Exercise: search 8 crystals that contain cadmium for a formation energy of -2.334 eV/atom. The tolerance is 0.060 eV/atom. We calculate one candidate at a time with SevenNet-0 in SevenNet. For each candidate, the mean nearest-neighbour distance is known from earlier work. We list them here.

| candidate | mean nearest-neighbour distance (Å) |
|---|---|
| In2CdSnO6 (P-6m2) | 2.096 |
| MgZn4CdO6 (R3) | 2.013 |
| MgGa4CdO8 (F-43m) | 2.033 |
| AlGaIn2Cd2O8 (C2/m) | 2.047 |
| SrCdCuPd (F-43m) | 3.031 |
| MgHfCdGeO6 (R3) | 1.988 |
| RbCdBr3 (P6_3mc) | 3.023 |
| V3CdN (Pm-3m) | 2.159 |

Earlier results give us a guide for crystals that contain cadmium. The mean nearest-neighbour distance and the formation energy mostly rise together in them. So a larger mean nearest-neighbour distance points to a higher formation energy. The first candidate is RbCdBr3. Its formation energy comes out as -1.348 eV/atom. The result exceeds the target. The next candidate should have a smaller mean nearest-neighbour distance. We take V3CdN, whose mean nearest-neighbour distance is 2.159 Å, and obtain -0.453 eV/atom. This is unexpected. The result for V3CdN is further from the target, although its mean nearest-neighbour distance pointed the other way. Other factors besides the mean nearest-neighbour distance must matter. We carry on. We are above the target. We therefore move to a smaller mean nearest-neighbour distance. The candidate MgHfCdGeO6 has 1.988 Å and gives -2.311 eV/atom. This lies within the tolerance. The search therefore stops at this crystal.